Adjusting pressure to reach a target volume per atom for Re3B (Cmcm)

This section describes a search for the pressure at which the calculated volume per atom of Re3B (Cmcm) equals 12.361 Å³ within 0.020 Å³. All runs used PBE as implemented in GPAW 26.7.0. Runs are available at 0, 4, 8 and 12 GPa and at no other settings.

At 0 GPa, the calculated value is 12.492 Å³. The current value is too high. As pressure lowers the volume per atom, the appropriate next setting is 4 GPa, and this yields 12.361 Å³. This meets the target within the tolerance, and the search is therefore complete.